At which pressure does the volume per atom of AlB2As3 (P-6m2) come to 17.2 Å³, within 0.1 Å³? We answer this with LDA calculations in the unnamed code. We can run the calculation at 0, 2, 4, 6 and 8 GPa, and at no other setting.

First run: at 8 GPa, the value is 15.3 Å³.

The value so far is too low. We know that pressure lowers the volume per atom. The next setting is therefore 4 GPa. It gives 16.0 Å³.

This moved toward the target but did not reach it. The next setting is 0 GPa, beyond the last. It yields 17.2 Å³.

This matches the target of 17.2 Å³ within the tolerance. The search ends after three runs.